The aim here is to find the strain along [001] under uniaxial stress at which MgMnGe (P4/nmm) has a mean nearest-neighbour distance of 2.5830 Å, within 0.0010 Å. The calculations use PBE in VASP. The available runs cover -2.25, -1.5, -0.75 and 0 %, and nothing in between or beyond.

Starting at 0 %, we get 2.5916 Å.

The value so far is too high. Since stretching a crystal usually moves its atoms apart, the next setting to try is -1.5 %, which gives 2.5744 Å.

Going by a straight line through the last two runs, the target should be at about -0.75 %. Running at the nearest setting, -0.75 %, gives 2.5830 Å.

That is within the tolerance, so the search stops here.